**ScNbGa2Sb2 (Amm2): finding the biaxial strain in the (001) plane that gives the wanted mean nearest-neighbour distance**

Our target is a mean nearest-neighbour distance of 2.8303 Å for ScNbGa2Sb2 (Amm2), within 0.0020 Å. We vary the biaxial strain in the (001) plane and calculate each setting with PBEsol in VASP. At present the workflow accepts just the settings 0, +0.8, +1.6 and +2.4 %.

At 0 %, the first calculation yields 2.8029 Å. The result so far is too low. Since stretching a crystal usually moves its atoms apart, the search moves to +0.8 %, which gives 2.8172 Å.

A straight line through the last two runs reaches the target at about +1.53 %. The nearest available setting is +1.6 %, and it gives 2.8317 Å. That meets the tolerance, and the search for 2.8303 Å ends here.